The aim was to find the strain along [010] under uniaxial stress at which ScNbPb2O6 (Pmm2) has a transverse strain of -0.47 %, to within 0.06 %, using MACE-MPA-0 calculations in MACE 0.3.16. The available runs are restricted to -1.6, -0.8, +0.8 and +1.6 %, and intermediate settings were not computed.

The first run, at -0.8 %, gives 0.34 %.

The value so far is too high, and since a crystal that is stretched in one direction usually shrinks across it, the next run moved to +0.8 %, which gave -0.30 %.

By a linear estimate from the last two results the target lies near +1.23 %, so the next run was at +1.6 %, the closest available, giving -0.58 %.

No setting meets the tolerance. The target of -0.47 % lies between the results at the neighbouring settings +0.8 % and +1.6 %, but neither is close enough. The nearest is +1.6 %, with -0.58 %, and a straight line between the two results reaches the target at about +1.29 %.